# Locating the strain along [001] under uniaxial stress that gives Ba6In2NF (Fm-3m) a chosen density

For Ba6In2NF (Fm-3m), the question is which strain along [001] under uniaxial stress gives a density of 5.247 g/cm³, to within 0.004 g/cm³. It is answered with PET-MAD-S 1.6 calculations in UPET. No settings other than -3.6, -2.4, -1.2 and 0 % are available for calculation.

The search starts at −1.2 %, which gives 5.280 g/cm³.

So far the value is too high. It is known that stretching a crystal usually lowers its density. Accordingly, 0 % is tried next and gives 5.250 g/cm³.

That meets the target of 5.247 g/cm³ within the tolerance, and the search stops after two runs.